### Finding the strain along [100] under uniaxial stress that gives SiGeO4 (Cmmm) a chosen density

The aim is to find the strain along [100] under uniaxial stress at which SiGeO4 (Cmmm) has a density of 5.33 g/cm³, to within 0.01 g/cm³. Each trial setting is calculated with revPBE+D3(BJ) using Quantum ESPRESSO 7.5. Runs are available at -1.6, -0.8, 0, +0.8 and +1.6 % and at no other settings.

We begin at 0 % and obtain 5.26 g/cm³.

The value obtained so far is too low. Since stretching a crystal usually lowers its density, the next run uses -1.6 %, which gives 5.32 g/cm³. With this result inside the tolerance, we stop after two runs.